**Crystals of three elements with a target minimum direct gap: a computational search**

A crystal with a minimum direct gap of 1.257 eV within 0.100 eV is sought among 10 crystals of three elements. The calculations, performed one candidate at a time, employ PBE in CP2K 2026.2. Prior to these calculations, all structures had been relaxed using PBEsol.

The candidates and their known mean atomic mass are listed as follows.

| candidate | mean atomic mass (u) |
|---|---|
| CdZnS2 (R3m) | 60.48 |
| Ga3InP4 (R3m) | 55.99 |
| Sc2AlN3 (Immm) | 26.49 |
| TaAlO4 (C2/c) | 45.32 |
| B3BiO6 (C2) | 33.74 |
| YGaO3 (R32) | 41.33 |
| CdPbSe2 (Cm) | 119.39 |
| HfSn3O8 (P2/m) | 55.22 |
| NaReO4 (I4_1/a) | 45.53 |
| AlPO4 (P-42_1m) | 20.33 |

For crystals of three elements, prior data suggest that the mean atomic mass and the minimum direct gap move in opposite directions: a higher mean atomic mass mostly coincides with a smaller minimum direct gap. This relation is used to guide the search.

For the first candidate, HfSn3O8, the calculation yields 1.500 eV. With the result too high, CdZnS2 is selected for its higher mean atomic mass (60.48 u). Its calculated value is 1.374 eV. The value lies above the target. The next candidate, CdPbSe2, has a higher mean atomic mass of 119.39 u and gives 1.228 eV. Its result meets the target of 1.257 eV, so this is the crystal that was looked for.